# Search over biaxial strain in the (0001) plane for a chosen volume per atom of LiBSe2 (P3m1)

This entry records a search over biaxial strain in the (0001) plane for LiBSe2 (P3m1). The target is a volume per atom of 17.2 Å³, within 0.1 Å³, and each run is an LDA calculation in GPAW. The available runs cover -1.5, 0, +1.5 and +3 % and nothing in between.

At -1.5 % the result is 16.8 Å³.

At this point the value was too low, and it is known that stretching a crystal usually gives it more volume. Following that, I tried 0 %, which gave 17.2 Å³. That is within the tolerance, so I ended the search here after two runs.